# Control of the film height of TiVSnS6 (single layer) by the biaxial strain in its plane

To find where the film height of TiVSnS6 (single layer) equals 2.88 Å within 0.01 Å, we vary the biaxial strain in its plane and calculate each setting with PET-OMat-S in UPET 0.3.1. We compute this quantity only at -2, -1, 0, +1 and +2 %.

At 0 %, the calculation yields 2.91 Å.

The value exceeds the target. Since one run does not reveal the direction, we calculate a second point at +1 % and obtain 2.88 Å.

This run satisfies the tolerance and completes the search.